Finding a crystal with a wanted elastic constant C33 among crystals of three elements

This search goes through 12 crystals of three elements looking for an elastic constant C33 of 215.10 GPa within 9.00 GPa. The elastic constant C33 of each candidate comes from a separate MACE-MPA-0+D3(BJ) calculation in MACE 0.3.16. The table below lists the volume per atom of each candidate, taken from earlier calculations.

| candidate | structure | volume per atom (Å³) |
|---|---|---|
| GaAlAs2 | P-4m2 | 22.855 |
| Y2Te2S | R-3m | 29.353 |
| Li7Ag2N3 | R-3m | 11.347 |
| Cs5SeCl3 | P-62m | 55.151 |
| AlNO4 | P3_121 | 10.028 |
| Y3GaO6 | R3 | 13.299 |
| ZrZnO3 | R3c | 11.974 |
| CaZn3O4 | R-3m | 10.828 |
| MnCdSe2 | R3m | 26.932 |
| RbZnCl3 | P6_3/mmc | 25.568 |
| Mg4Zn3O7 | R-3m | 9.616 |
| Al3GaS6 | R3 | 17.333 |

For crystals of three elements, earlier calculations suggest that as volume per atom rises, elastic constant C33 tends to fall. The choice of the next candidate follows this trend. The first candidate is GaAlAs2, and its elastic constant C33 comes out at 109.74 GPa. Since we fell short, the next choice is Mg4Zn3O7, with a smaller volume per atom of 9.616 Å³. Its result is 319.25 GPa. A straight line through the last two results puts the target at a volume per atom of about 16.197 Å³. Of the candidates left, Al3GaS6 comes nearest with 17.333 Å³, and it gives 174.36 GPa. A linear estimate from the last two results points to a volume per atom of roughly 15.163 Å³. We take Y3GaO6, at 13.299 Å³ the nearest one left, and obtain 181.43 GPa. We need to go up, so we try AlNO4, whose volume per atom of 10.028 Å³ is smaller. The calculation gives 218.83 GPa. Since the value is within the tolerance, this is the crystal the search was meant to find.